At which strain along [1-100] under uniaxial stress does the transverse strain of SiC (P3m1) come to -0.136 %, within 0.030 %? Calculations with PET-OMAD-S in UPET are used to answer this. No runs can be made at settings other than -2, -1, +1 and +2 %.

The search begins at -1 %, which gives 0.144 %.

The value so far is too high. Since a crystal that is stretched in one direction usually shrinks across it, the next setting is +1 %, which gives -0.146 %.

With this result the target of -0.136 % is met within the tolerance, after two runs in total.